This section identifies which of 12 crystals of three elements has a mean nearest-neighbour distance of 2.1711 Å, within 0.0500 Å. We calculated candidates one by one with PBE in VASP.

The table gives the mean atomic mass, known beforehand for all candidates.

| candidate | mean atomic mass (u) |
|---|---|
| LiPSe2 (Cm) | 48.96 |
| Rb2NiTe2 (Immm) | 96.97 |
| Ga2Pd5Pt (I4/mmm) | 108.33 |
| NiAuBi2 (P-3m1) | 168.41 |
| Al4GeO8 (C2/m) | 23.73 |
| SrPbO3 (Cmcm) | 68.56 |
| Cu5AgI6 (Pm) | 98.92 |
| CdSnO2 (R3m) | 65.78 |
| TaAlO4 (P2/c) | 45.32 |
| AlSbO4 (P6_3mc) | 35.46 |
| Zr2TiC3 (Immm) | 44.39 |
| Lu6InAu (Pm-3) | 170.20 |

Among crystals of three elements, a higher mean atomic mass mostly goes with a larger mean nearest-neighbour distance, according to earlier results. This trend guided the search.

The first candidate is TaAlO4. Its mean nearest-neighbour distance is 1.9173 Å.

To raise the result, we chose CdSnO2, whose mean atomic mass is higher (65.78 u). This gives 2.2041 Å.

The result lies within the tolerance. This crystal is the one sought for a target of 2.1711 Å, found after two runs.